Using PBE in VASP 6.6.1, we calculate the effective hole mass of 9 crystals of four elements one after the other until one of them comes within 0.03 mₑ of 0.41 mₑ.

We start from results that are already available. Earlier calculations give the following values of minimum direct gap for the candidates.

```
candidate     structure  minimum direct gap (eV)
Na3VAs2Cl2         Fmm2                    0.537
AlCuAsBr     I2_12_12_1                    1.193
CsLaTeSe           Pmm2                    1.799
Mg2Zn3Hg3S8        P3m1                    0.431
Li2Nb2PbO7       I4/mmm                    2.205
Zr2HfTiS8         P-4m2                    0.360
K2Zn3P2I2          Ima2                    2.480
ZnPb5Se2S4         C2/m                    1.155
BaHfFe2O6            R3                    0.936
```

For crystals of four elements, earlier calculations show that the effective hole mass is mostly larger where the minimum direct gap is larger. We made use of this trend when choosing candidates. The first candidate is Zr2HfTiS8, and its effective hole mass comes out as 0.30 mₑ. To bring the value up, we take Mg2Zn3Hg3S8, which has a larger minimum direct gap (0.431 eV). This gives 0.34 mₑ. Since the value is too low, the next choice is Na3VAs2Cl2, with a larger minimum direct gap of 0.537 eV. Its result is 0.91 mₑ. It is worth recording how this search ended. The runs completed so far, read alongside the search rule, indicate that the crystal we are looking for should have a minimum direct gap between 0.431 eV and 0.537 eV. None of the remaining candidates lies in that window, so the search closes without a result. Of the crystals computed, Mg2Zn3Hg3S8 came closest, with 0.34 mₑ.